**Density of GaAgSe2 (I-42d) as a function of biaxial strain in the (001) plane**

Calculations with PBEsol in the unnamed plane-wave code are used to determine the biaxial strain in the (001) plane at which GaAgSe2 (I-42d) has a density of 5.773 g/cm³, within 0.007 g/cm³. Runs can be carried out at -3.6, -2.4, -1.2 and 0 %, and at no other settings.

Starting at 0 %, the calculation returns 5.735 g/cm³. As the result is too low and stretching a crystal usually lowers its density, the search moves to -1.2 %. That run gives 5.774 g/cm³. That value is acceptable, and the search is complete. An interpolation between the calculated points places exactly 5.773 g/cm³ at about -1.17 %.